We look for the strain along [1-100] under uniaxial stress at which MgSiO3 (R-3) has a mean nearest-neighbour distance of 1.8113 Å (to within 0.0010 Å), using PET-OMAD-S in UPET. Runs can be performed at -4.5, -3, -1.5 and 0 %, but not at any intermediate setting.

At -4.5 %, the first result is 1.7986 Å. So far the value is too low. We know that stretching a crystal usually moves its atoms apart, so the search continues with -1.5 % and obtains 1.8111 Å. This matches the target of 1.8113 Å within the tolerance, so the search ends.